### Finding a crystal with a given density among crystals that contain rubidium

The question was which of 10 crystals that contain rubidium came to a density of 6.4 g/cm³, within 0.1 g/cm³. Candidates were calculated one after the other with PET-MAD-S 1.6 in UPET.

Before the runs, the mean atomic mass of all candidates was available, as follows.

| candidate | structure | mean atomic mass (u) |
|---|---|---|
| Rb2O | rutile | 62.3 |
| Rb2PtSi2 | P-3m1 | 84.4 |
| RbAlPBr | Cc | 55.8 |
| Rb6CuAuO2 | P-6m2 | 80.5 |
| Rb2InAgBr5Cl | I4mm | 82.9 |
| CsRbNa2Be2F8 | P3 | 31.0 |
| RbHfAgTe3 | P2_1/m | 125.8 |
| RbInTe2 | I4/mcm | 113.9 |
| CsRbSI3Br3 | R3m | 96.8 |
| Rb2InAgCl6 | Fm-3m | 60.6 |

The next candidate was chosen using earlier results for crystals that contain rubidium, in which a higher mean atomic mass mostly came with a higher density.

1. First candidate: CsRbNa2Be2F8. Its density came out as 3.0 g/cm³.
2. The last result was below the target. Next was RbHfAgTe3, chosen for its higher mean atomic mass of 125.8 u, and it gave 6.4 g/cm³.

Its result lay within the tolerance, so this was the crystal looked for. The search ended after two runs.